The goal is to find, among 12 films with (11-20) faces, a crystal with an electron affinity of 3.975 eV. A deviation of 0.060 eV is accepted. The electron affinity of each candidate is computed separately with PW91 in SIESTA. The atomic positions and cell shapes were taken from a prior PBEsol relaxation. The table below gives the band gap of each candidate, taken from earlier calculations.

| candidate | crystal structure | film | band gap (eV) |
|---|---|---|---|
| Mg3HgTe3S(11-20) | P3m1 | 6.7 Å | 2.2 |
| GaIn2SbAs2(11-20) | P3m1 | 6.5 Å | 0.3 |
| ZnSnSbAs(11-20) | R3m | 8.5 Å | 0.3 |
| PtTeSe(11-20) | P3m1 | 3.9 Å | 0.2 |
| ScZnInO4(11-20) | R3m | 3.4 Å | 2.5 |
| HgCdSe2(11-20) | P3m1 | 8.7 Å | 1.4 |
| K4ZnAsP(11-20) | R3m | 14.1 Å | 0.5 |
| CdGeN2(11-20) | P3m1 | 4.9 Å | 0.3 |
| In2SbP(11-20) | P3m1 | 8.7 Å | 1.2 |
| VGaC2(11-20) | P6_3mc | 8.3 Å | 0.4 |
| Cd5SeS4(11-20) | R3m | 4.2 Å | 2.3 |
| Si(11-20) | P6_3/mmc | 5.7 Å, H-capped | 2.3 |

For films with (11-20) faces, earlier results link the band gap and the electron affinity. Where the band gap is larger, the electron affinity is mostly smaller. This guides the selection. First, GaIn2SbAs2(11-20) is calculated. The result is 4.434 eV. The value is above the target. The next candidate needs a larger band gap. K4ZnAsP(11-20) has 0.5 eV and gives 1.828 eV. The result falls short of the target. So we choose VGaC2(11-20), whose band gap is smaller at 0.4 eV. Its result is 3.948 eV. This crystal fulfils the target of 3.975 eV. The search is complete.